Search for SrCuO2 (Cmcm): at what biaxial strain in the (001) plane is the volume per atom equal to 13.754 Å³, within 0.010 Å³? Each run is a PET-OMAD-S calculation in UPET. Runs are available only at -1.5, -1, -0.5 and 0 %.

The first run is at −0.5 %. It gives 13.938 Å³.

The value so far is too high. Since stretching a crystal usually gives it more volume, the next setting is −1.5 %. It gives 13.748 Å³. This is within the tolerance. The search ends.